# Target density of Ni4SiGe3 (Pm): scan over biaxial strain in the (100) plane

We searched for the biaxial strain in the (100) plane that brought the density of Ni4SiGe3 (Pm) to 7.846 g/cm³, within 0.009 g/cm³, using r2SCAN calculations in VASP. Runs were limited to -2.4, -1.6, -0.8 and 0 %, and the answer was sought among these settings only.

At -0.8 %, the first calculation gave 7.785 g/cm³. The next setting followed from physics: stretching a crystal usually lowers its density. As the value was too low, we ran -1.6 %, which gave 7.849 g/cm³. This was within the tolerance, and the search ended there.